Task: find the strain along [100] under uniaxial stress at which ScAlN2 (P4/mmm) has a density of 4.222 g/cm³ (tolerance 0.005 g/cm³). Calculations are run with PBEsol in VASP 6.6.1. The available settings are limited to -2, -1, 0, +1 and +2 %.

Starting at +2 %, a value of 4.118 g/cm³ is found.

Result so far: too low. It is known that stretching a crystal usually lowers its density. Accordingly, 0 % was run next and gave 4.171 g/cm³.

The last two runs, joined by a straight line, put the target near -1.9 %. At -2 %, the nearest available setting, 4.225 g/cm³ is obtained.

The result lies within the tolerance of the target, so the search was ended after three runs.